This brief searches 11 crystals of space group Cmcm for one whose formation energy is -2.5234 eV/atom, to within 0.0900 eV/atom. Each candidate is calculated in turn with PBEsol, using SIESTA 5.4.2. The table lists the mean nearest-neighbour distance of each candidate, taken from earlier calculations.

```
candidate,mean nearest-neighbour distance (Å)
BaMoO3,2.1470
CaSi,2.7448
ZrSi,2.5828
HfSi,2.5510
K4As3,2.9882
CuAgAu2Sn2,2.7090
YAg,2.9808
FeBi,2.7266
MnAl6,2.4906
SrLaCuO4,2.0975
TiSi,2.4586
```

Earlier results for crystals of space group Cmcm show that those with a larger mean nearest-neighbour distance mostly have a higher formation energy. This guides the choice of candidates. The first candidate is FeBi, and its formation energy comes out as 0.4980 eV/atom. The result lies above the target. The next candidate therefore has a smaller mean nearest-neighbour distance: SrLaCuO4, at 2.0975 Å, which gives -2.5059 eV/atom. This crystal meets the target within the tolerance, which ends the search after two runs.